## Screening crystals of space group R-3m for a given mean nearest-neighbour distance

Which of 8 crystals of space group R-3m has a mean nearest-neighbour distance of 2.0156 Å, within 0.0200 Å? To answer this, I calculated the mean nearest-neighbour distance of one candidate after another with PET-OMat-S in UPET 0.3.1. The table below gives the known mean atomic mass for every candidate.

```
candidate   mean atomic mass (u)
GaCd6Bi                    119.1
GaAlAs2                     61.6
Mg3ZnSn2O8                  36.0
CuRh                        83.2
BeAu                       103.0
LiDySe2                     81.8
Na2Ti3Cl8                   36.4
LuTlTe2                    158.6
```

Among crystals of space group R-3m, a higher mean atomic mass has mostly gone with a larger mean nearest-neighbour distance in earlier results, and I chose candidates accordingly.

1. Starting with LuTlTe2, I obtain 3.1638 Å.
2. Because this is too high, I picked Mg3ZnSn2O8 next, with a lower mean atomic mass (36.0 u). The calculation yields 2.0271 Å.

That is within the tolerance of the target, and I stopped the search at this crystal.